From a set of 11 crystals that contain thorium, a crystal with a density of states near the Fermi level of 1.953 states/eV per atom is sought, with a tolerance of 0.040 states/eV per atom. The density of states near the Fermi level is computed for one candidate at a time using PBEsol in the unnamed code. The table below lists the previously calculated mean nearest-neighbour distance for each of the candidates.

| candidate | structure | mean nearest-neighbour distance (Å) |
|---|---|---|
| Th2Sn | I4/mcm | 3.2101 |
| ThFe2SiC | Cmcm | 2.0731 |
| ThOs2Si2 | I4/mmm | 2.5615 |
| Th3Si2 | P4/mbm | 2.8359 |
| Th2CoAu3 | P-6m2 | 2.8187 |
| ThGa | CsCl type | 3.1595 |
| ThCo2Si2 | I4/mmm | 2.4467 |
| Th2Tl | I4/mcm | 3.2016 |
| ThCu2Si2 | P4/nmm | 2.5228 |
| ThGd | CsCl type | 3.4027 |
| ThCoPb | P-62m | 2.8517 |

Earlier results for crystals that contain thorium show that those with a larger mean nearest-neighbour distance mostly have a higher density of states near the Fermi level. This relation is used to guide the choice of candidates. Th2Tl is taken as the first candidate. The calculated density of states near the Fermi level is 1.033 states/eV per atom. As the result is too low, a candidate with a larger mean nearest-neighbour distance is taken next. For ThGd (3.4027 Å), the calculation gives 1.929 states/eV per atom. This is the crystal that was sought, and the search concludes here.